### Tuning the minimum direct gap of Ge2TeSe (single layer) by strain along a shortest lattice vector under uniaxial stress

For Ge2TeSe (single layer), the strain along a shortest lattice vector under uniaxial stress is sought at which the minimum direct gap equals 0.68 eV to within 0.01 eV. The runs use PBEsol in GPAW. Calculations can be done at -1.5, 0, +1.5 and +3 % and at no other setting.

A first calculation at +3 % yields 0.77 eV.
A value that is too high at the outermost setting leaves a single direction open. The search therefore continues with 0 % and obtains 0.71 eV.
A linear estimate from the last two runs puts the target at about -1.5 %. The nearest available setting, -1.5 %, gives 0.68 eV.
The result lies close enough to 0.68 eV, so the search stops after three runs.